Calculations with LDA in Elk are used to determine the share of Mg replaced by Cd at which the band gap of MgCl2 (CdI2 type) comes to 5.2 eV, within a tolerance of 0.1 eV. The structures used here were not relaxed with the same method but had been relaxed beforehand with PBE+D3(BJ). In answering it, we can draw only on calculations at 0, 33.3, 66.7 and 100 %, the settings at which runs are possible.

The first run, at 33.3 %, gives 3.9 eV. The value so far lies below the target. Since one run cannot show the direction to go, we try 100 % next and obtain 3.2 eV. The last step went the wrong way, so the next run is at 0 %, on the other side. It gives 5.2 eV. With this result inside the tolerance, the search stops, having taken three runs in total.